At which biaxial strain in the (001) plane does the mean nearest-neighbour distance of InAg (C2/m) come to 2.8723 Å, within 0.0009 Å? I tried to answer this with PBEsol calculations in CP2K 2026.2. Only the following settings could be computed: -3.6, -2.4, -1.2 and 0 %.

My first run, at 0 %, gives 2.8694 Å.

Because I had started at an extreme setting and fallen short, there was only one direction left to go. I moved to -1.2 % and obtained 2.8739 Å.

The search finishes without a match. The target of 2.8723 Å falls between the results for the neighbouring settings -1.2 % and 0 %, yet both miss it by more than the tolerance. I would pick -1.2 %, at 2.8739 Å, as the closest, and a straight line between the two results crosses the target at roughly -0.8 %.